The task is to find which of 13 films that contain copper has a work function of 5.036 eV, within 0.060 eV. We shall calculate the work function with PBEsol in GPAW 26.7.0, taking one candidate after another.

Here is the mean nearest-neighbour distance of each candidate, as found in earlier calculations.

| candidate | crystal structure | film | mean nearest-neighbour distance (Å) |
|---|---|---|---|
| CrCuSe2(11-20) | R3m | 3.7 Å | 2.3541 |
| CsCoCuS2(100) | I-4m2 | 7.7 Å | 2.4547 |
| Hf4CuAg(100) | C2/m | 17.0 Å | 2.8374 |
| ZnCuS2(11-20) | P3m1 | 7.3 Å | 2.2147 |
| Cu2AsCl(11-20) | P3m1 | 6.6 Å | 2.2947 |
| CuSe2(100) | Pnnm | 12.4 Å | 2.3863 |
| CoCuTe4(001) | P2_1/c | 9.5 Å | 2.5126 |
| CoCu2(001) | I4/mmm | 16.5 Å | 2.4591 |
| AlCu(11-20) | R-3m | 5.5 Å | 2.4767 |
| SrGaCu2(11-20) | R-3m | 8.4 Å | 2.5761 |
| MgAl2Cu(001) | Cmcm | 14.1 Å | 2.5308 |
| Ni2Cu3(100) | C2/m | 7.2 Å | 2.4213 |
| Al2Cu(10-10) | CdI2 type | 4.9 Å | 2.4330 |

Earlier results for films that contain copper show that those with a larger mean nearest-neighbour distance mostly have a smaller work function. We use this to guide our choice.

1. First, CoCuTe4(001): the calculation gives 4.619 eV.
2. Since the value is too low, we look for a smaller mean nearest-neighbour distance. Ni2Cu3(100) has 2.4213 Å, and its result is 4.905 eV.
3. Using a linear estimate from the last two results, the target should lie at a mean nearest-neighbour distance of about 2.3795 Å. The nearest candidate left is CuSe2(100), at 2.3863 Å, which gives 5.017 eV.

The result is near enough to 5.036 eV, and this crystal is the one we wanted.